Selecting from crystals that contain zirconium by formation energy

One candidate at a time, calculations with MACE-MPA-0 in MACE 0.3.16 determine the formation energy until one of 11 crystals that contain zirconium gives −1.563 eV/atom within 0.100 eV/atom.

The following table gives the volume per atom of each candidate from earlier calculations.

```json
[
  {"candidate": "Zr2HfTa5Si4", "structure": "Cmm2", "volume per atom (Å³)": 17.20},
  {"candidate": "NaLaZrTiO6", "structure": "P2/m", "volume per atom (Å³)": 12.88},
  {"candidate": "ZrHfO4", "structure": "I4_1/a", "volume per atom (Å³)": 11.54},
  {"candidate": "ZrHf2CN2", "structure": "C2", "volume per atom (Å³)": 12.04},
  {"candidate": "Zr5TiN6", "structure": "C2/m", "volume per atom (Å³)": 11.86},
  {"candidate": "ZrHf4N5", "structure": "R-3m", "volume per atom (Å³)": 11.78},
  {"candidate": "ZrTa5C6", "structure": "C2/m", "volume per atom (Å³)": 11.43},
  {"candidate": "Sr2ZrOsO6", "structure": "P4/mmm", "volume per atom (Å³)": 13.76},
  {"candidate": "ZrSi3O8", "structure": "Cmmm", "volume per atom (Å³)": 9.23},
  {"candidate": "ZrTaSi2", "structure": "Pmmm", "volume per atom (Å³)": 16.84},
  {"candidate": "ZrTiO4", "structure": "Pc", "volume per atom (Å³)": 11.38}
]
```

Earlier results for crystals that contain zirconium show that those with a larger volume per atom mostly have a higher formation energy. This guides the choice of candidates.

A calculation for ZrSi3O8, the first candidate, gives a formation energy of −2.805 eV/atom. The result falls short of the target. The search moves to a larger volume per atom and takes ZrHf4N5 (11.78 Å³), which gives −1.807 eV/atom. A straight line through the last two results reaches the target at a volume per atom near 12.40 Å³. Nearest among those left is ZrHf2CN2 (12.04 Å³), with a result of −1.588 eV/atom. This crystal meets the target of −1.563 eV/atom, so no further candidate follows.